For Ca3PCl3 (Pm-3m), the biaxial strain in the (001) plane is sought that gives a volume per atom of 25.09 Å³ to within 0.10 Å³. Each setting is evaluated with PET-MAD-S 1.6+D3(BJ) in UPET 0.3.1. Calculations are available only at -3, -1.5, 0, +1.5 and +3 %, so the question can be answered only for these settings.

For the first run, at 0 %, the value obtained is 25.77 Å³. It is known that stretching a crystal usually gives it more volume. With the current value too high, the search therefore continues at -3 %, where the result is 24.42 Å³. A straight line through the last two runs reaches the target at about -1.5 %. The nearest available setting is -1.5 %, which gives 25.10 Å³. Since the target of 25.09 Å³ is met within the tolerance, the search stops here.